Which biaxial strain in the (001) plane gives Al2GaAs3 (I-4m2) the minimum direct gap we want?

The task is to find the biaxial strain in the (001) plane at which Al2GaAs3 (I-4m2) has a minimum direct gap of 1.287 eV, within 0.020 eV. I use r2SCAN in GPAW 26.7.0 for the calculations. All calculations start from structures relaxed with another method, PBE. For this exercise, runs are possible at -2, -1, 0, +1 and +2 % only.

My first run, at 0 %, gives 1.602 eV.
The value is above the target. With a single run I cannot tell the direction, so I try +2 % next and get 1.284 eV.
This meets the target of 1.287 eV within the tolerance, and the search stops.